Using VASP with PBEsol, we search for the share of Rh replaced by Cu at which the volume per atom of Rh (fcc) equals 11.9 Å³, allowing 0.1 Å³. Runs can be performed at 0, 25, 50, 75 and 100 %, but not at any intermediate setting.

Starting at 25 %, we obtain 13.1 Å³. Too high so far. To see which way to move, we add a run at 75 %, giving 12.0 Å³. This is within the tolerance, so the search ends here after two runs.